# Which of the crystals that contain calcium comes closest to a target density of states near the Fermi level?

We look for a crystal with a density of states near the Fermi level of 0.31 states/eV per atom, give or take 0.01 states/eV per atom, among 10 crystals that contain calcium. The calculations use PBE in SIESTA 5.4.2 and are done for one candidate at a time. From earlier calculations we already know the mean nearest-neighbour distance of every candidate. These values are collected in the following table.

| candidate | mean nearest-neighbour distance (Å) |
|---|---|
| SrCaNb2O6 (P4/mmm) | 2.1831 |
| Ca2VPtO6 (C2/m) | 2.0546 |
| CaIrSi3 (I4mm) | 2.5296 |
| CaPd2P2 (I4/mmm) | 2.5050 |
| CaPt2 (cubic Laves) | 2.8858 |
| CaZn2Ag (Heusler) | 2.9078 |
| CaZrAu2Se4 (I-4m2) | 2.7557 |
| CaCuO2 (P4/mmm) | 2.0921 |
| CaCuH3 (cubic perovskite) | 1.9592 |
| CaSi2 (I4_1/amd) | 2.5773 |

We can be guided by a trend seen before in crystals that contain calcium: those with a larger mean nearest-neighbour distance mostly have a higher density of states near the Fermi level. A calculation for CaSi2 comes first and yields 0.27 states/eV per atom. Too low. We therefore choose CaPt2, whose mean nearest-neighbour distance is larger (2.8858 Å), and find 0.68 states/eV per atom. Since the value is too high, we look for a smaller mean nearest-neighbour distance. CaZrAu2Se4, at 2.7557 Å, gives 0.31 states/eV per atom. This is the crystal we were looking for, so the search ends after three runs.